Mean nearest-neighbour distance of RhGe (Pnma) as a function of thickness of a film with (001) faces

At which thickness of a film with (001) faces does the mean nearest-neighbour distance of RhGe (Pnma) reach 2.440 Å, within 0.001 Å? We answer this with calculations using PBEsol in the unnamed code. The available settings are 6.5, 9.7, 12.9 and 16.1 Å. Values between them cannot be run.

Starting at 16.1 Å, the calculation gives 2.445 Å. The result of the first run, made at the edge of the range of settings, was above the target. This leaves settings on one side only. Of these, 12.9 Å is run next, with the result 2.443 Å. The target is not yet reached, but the direction is correct. The next setting is 9.7 Å, which gives 2.440 Å. No further runs are needed, because this value is within the tolerance. In total, the search took three runs.